# Finding the strain along [11-20] under uniaxial stress that gives Ga8Te2Se5S (P3m1) a target minimum direct gap

This page tracks a search for the strain along [11-20] under uniaxial stress that brings the minimum direct gap of Ga8Te2Se5S (P3m1) to 0.291 eV within 0.005 eV, with each run done in VASP 6.6.1 at the PBE+D3(BJ) level. Runs are only possible at the following settings: -1.5, -1, -0.5 and 0 %.

The search begins at 0 %, where the value is 0.358 eV.

The first run used the setting at the very end of the range, and its result came out too high. That leaves only the settings on one side of it, so the next run used −1 %, which gave 0.290 eV.

This is within the tolerance, so −1 % is the answer, with a value of 0.290 eV.

By interpolation between the runs, exactly 0.291 eV corresponds to about −0.985 %.